Below, 12 crystals of space group Pmc2_1 are examined one at a time until one has a density within 0.200 g/cm³ of 10.713 g/cm³. Each density is calculated with MACE-MPA-0 in MACE.

Each candidate's mean atomic mass is known in advance and appears in the table below.

| candidate | mean atomic mass (u) |
|---|---|
| NiPdSi2 | 55.3 |
| CoPtSiGe | 88.7 |
| YTaSiGe | 92.6 |
| TiIrSi2 | 74.1 |
| BiSbS3 | 85.4 |
| CrRuAs2 | 75.7 |
| CoNiSi2 | 43.4 |
| CoNiSiGe | 54.6 |
| AlCoNO | 29.0 |
| PtRuSiGe | 99.2 |
| CoPdSi2 | 55.4 |
| FeCoB2 | 34.1 |

We rely on a trend seen in earlier results for crystals of space group Pmc2_1. Those with a higher mean atomic mass mostly have a higher density.

We start with BiSbS3. Its density is 5.332 g/cm³.

Too low. Moving to a higher mean atomic mass, the search takes PtRuSiGe, at 99.2 u, which returns 10.810 g/cm³.

This crystal is the one the search was for. It took two runs to find it.